## Finding the strain along [010] under uniaxial stress that gives In2CuAg5 (Pmm2) the wanted volume per atom

I want to know at which strain along [010] under uniaxial stress the volume per atom of In2CuAg5 (Pmm2) comes to 18.33 Å³, within 0.01 Å³. To find out, I run PBE calculations in VASP 6.6.1. For this question, I am limited to 0, +1, +2 and +3 %.

I begin at 0 %, which gives 18.26 Å³.
My result is too low at this point. Since stretching a crystal usually gives it more volume, the next setting should be +2 %. It gives 18.33 Å³.
This is within the tolerance, so the search ends here.